This search runs through 14 crystals that contain palladium, one LDA calculation in VASP 6.6.1 at a time, until a density of 9.5 g/cm³, within 0.2 g/cm³, turns up. For each candidate, the table lists the mean atomic mass, which is known beforehand.

| candidate | mean atomic mass (u) |
|---|---|
| Li6Zn2Pd6GeSn (Fmm2) | 63 |
| Pd2SiGe (Pmn2_1) | 78 |
| Pd5Mo (P-62m) | 105 |
| LiPd2Sn (Heusler) | 85 |
| ZnPd3 (R-3m) | 96 |
| FeNi4PdPt2 (Pmmm) | 98 |
| Mn6GaPdN2 (Fm-3m) | 53 |
| MgHgPd2O4 (C2/m) | 63 |
| CuPd3 (I4/mmm) | 96 |
| Li2AgPd (Heusler) | 57 |
| Ni3Pd (Pmmm) | 71 |
| TiPdRuSi6 (P3m1) | 47 |
| Fe2Pd9Pt (P4/mmm) | 105 |
| Li2AuPd (Heusler) | 79 |

Earlier results for crystals that contain palladium show that those with a higher mean atomic mass mostly have a higher density as well. This trend guides the choice of candidates. The search starts with CuPd3. Its density is 11.8 g/cm³. To bring the value down, we try Pd2SiGe, with a mean atomic mass of 78 u, which is lower. It returns 8.7 g/cm³. Drawing a straight line through the latest two points, we expect the target at a mean atomic mass of about 83 u. LiPd2Sn, with 85 u, is the nearest choice and returns 9.4 g/cm³. That matches the target of 9.5 g/cm³, and the search ends after three runs.